I looked for the share of Si replaced by Pb at which the mean nearest-neighbour distance of Si3Ge5Sn2 (C2) hits 2.689 Å (tolerance 0.010 Å), using MACE-MPA-0 in MACE. Runs are only available at 0, 33.3, 66.7 and 100 %.

First run at 66.7 %, result 2.557 Å. Too low. With one point the direction is unclear, so a second run at 0 % gives 2.462 Å.

That made it worse, so the next run is at 100 % on the other side, giving 2.692 Å. That is close enough, so the search stops after three runs.